Searching crystals that contain tellurium for a target density

This entry looks for a density of 6.68 g/cm³, to within 0.10 g/cm³, among 12 crystals that contain tellurium, calculating one candidate at a time with PBEsol in GPAW 26.7.0.

For guidance, the table gives the known mean atomic mass of every candidate.

```
candidate      structure  mean atomic mass (u)
Sn4TeSeS6            R3m                 72.81
Al2GaTe3            C2/m                 84.41
Pb4TeSeS2             Pm                137.44
Ge4TeS3            Pm-3m                 64.29
Al3GaTe2S4            Cm                 53.41
Cd2Pb3Te5           C2/m                148.44
Cd3Te2S            I-4m2                104.08
Ba2Ag2TeC          P-6m2                105.00
VCu3Te4            P-43m                 94.00
GeTe                Pnma                100.11
Ge3Sn2TeSe2S2         Cm                 80.50
IrSbTe             P2_13                147.19
```

Previous data on crystals that contain tellurium link a higher mean atomic mass to a higher density in most cases, and that steers which candidate comes next.

1. Starting with IrSbTe, the result is 11.25 g/cm³.
2. With the value too high, Sn4TeSeS6 comes next for its lower mean atomic mass of 72.81 u, and it gives 4.91 g/cm³.
3. A linear estimate from the last two results places the target near a mean atomic mass of 93.58 u. The closest remaining candidate is VCu3Te4 (94.00 u), which gives 6.40 g/cm³.
4. The two most recent results, joined by a straight line, point to a mean atomic mass of roughly 97.98 u. GeTe, with 100.11 u, is the nearest remaining candidate, and its calculation gave 6.35 g/cm³.
5. Against expectation, GeTe lands further from the target. Clearly mean atomic mass is not the only factor, and the search continues. With the value too low, Ba2Ag2TeC comes next for its higher mean atomic mass of 105.00 u, and it gives 6.65 g/cm³.

Found it. This crystal meets the tolerance after five runs.